The goal is the pressure that brings the volume per atom of ZrHfSi2O8 (I-4m2) to 10.681 Å³, within 0.030 Å³. We calculate with PBEsol in the unnamed code. For this question, the data set offers runs at 0, 3, 6 and 12 GPa and nowhere else.

A first run at 6 GPa returns 10.564 Å³. The value so far is too low. Since pressure lowers the volume per atom, the search moves to 0 GPa, which gives 10.835 Å³. A straight line through the last two runs reaches the target at about 3.4 GPa. The nearest available setting is 3 GPa, which gives 10.694 Å³. The target, 10.681 Å³, is reached within the tolerance, and the search stops.